Finding the biaxial strain in the (001) plane that gives Ti2Pt2SiGe (P-4m2) the wanted mean nearest-neighbour distance

This section looks for the biaxial strain in the (001) plane that brings the mean nearest-neighbour distance of Ti2Pt2SiGe (P-4m2) to 2.5548 Å within 0.0009 Å. Each run is a PBE calculation in VASP 6.6.1. The settings we are able to run are -1.6, -0.8, 0, +0.8 and +1.6 %, and no others.

We start at 0 % and get 2.5628 Å. We know that stretching a crystal usually moves its atoms apart. With the current value too high, that points towards −1.6 %, and the run there gives 2.5531 Å. The runs at −1.6 % and 0 % bracket the target. We go to −0.8 %, between them, and get 2.5577 Å. No available setting hits the target. The settings −1.6 % and −0.8 % are neighbours, and 2.5548 Å falls between their results without either coming close enough. The best we have is −1.6 %, which gives 2.5531 Å. Interpolating linearly between them, the target would be reached at about −1.30 %.